This search covers 16 crystals of space group R3m. The target band gap is 0.7 eV, within 0.1 eV. Candidates are calculated one after the other with GLLB-SC in GPAW. The crystal structures were relaxed beforehand with r2SCAN, a different method.

Each candidate's mean atomic mass is already available:

```
candidate  mean atomic mass (u)
MgZnS2                     38.5
AlInAsP                    61.9
TiSiC2                     25.0
Zn2TeSe                    84.3
SrPH                       39.9
MgHgSe2                    95.7
AlInSbP                    73.6
Zn2TeS                     72.6
ZnCdSe2                    83.9
GeSnTeSe                   99.5
MgHgS2                     72.3
ZrSiC2                     35.8
GaAlAs2                    61.6
AlInAs2                    72.9
MgCdS2                     50.2
ZnHgSeS                    94.3
```

Earlier data on crystals of space group R3m: mean atomic mass and band gap mostly move in opposite directions. So a higher mean atomic mass points to a smaller band gap. This guides the selection.

Start with AlInAs2. The run gives 1.3 eV. Too high. So the next candidate has a higher mean atomic mass. This is Zn2TeSe, at 84.3 u. Result: 1.1 eV. The last result is too high, so the search moves to a higher mean atomic mass. ZnHgSeS (94.3 u) gives 0.9 eV. Above the target. Next candidate: GeSnTeSe, with a higher mean atomic mass of 99.5 u. Result: 0.8 eV. This is the crystal we were looking for. No further candidate is needed.